Which of the crystals that contain ruthenium has the density I need

Among 10 crystals that contain ruthenium, I wanted one with a density of 5.75 g/cm³, to within 0.30 g/cm³. The density was calculated with PBE in VASP for one candidate at a time. Known mean atomic mass of the candidates:

```json
[
  {"candidate": "IrRuSi3", "structure": "I4mm", "mean atomic mass (u)": 75.5},
  {"candidate": "NaRu", "structure": "P4/mmm", "mean atomic mass (u)": 62.0},
  {"candidate": "RuRe4W", "structure": "P6/mmm", "mean atomic mass (u)": 171.6},
  {"candidate": "NaRu", "structure": "zinc blende", "mean atomic mass (u)": 62.0},
  {"candidate": "RbRuB2", "structure": "P4/mmm", "mean atomic mass (u)": 52.0},
  {"candidate": "Ru3Si", "structure": "P6_3/m", "mean atomic mass (u)": 82.8},
  {"candidate": "Ru2S", "structure": "R-3m", "mean atomic mass (u)": 78.1},
  {"candidate": "AlRu2", "structure": "I4_1/amd", "mean atomic mass (u)": 76.4},
  {"candidate": "K3RuW", "structure": "P4mm", "mean atomic mass (u)": 80.4},
  {"candidate": "Ru2Mo", "structure": "antifluorite", "mean atomic mass (u)": 99.4}
]
```

Earlier results for crystals that contain ruthenium show that those with a higher mean atomic mass mostly have a higher density. I used this to guide the choice.

I started with RuRe4W, which gives 18.68 g/cm³.

To bring the value down I chose IrRuSi3, with a lower mean atomic mass (75.5 u). It gives 9.25 g/cm³.

Above the target, so I went to a lower mean atomic mass. NaRu (P4/mmm) (62.0 u) gives 6.12 g/cm³.

Since the result is above the target, I picked RbRuB2, with a lower mean atomic mass of 52.0 u. Its result is 5.96 g/cm³.

That is close enough to 5.75 g/cm³, so the search ends with this crystal.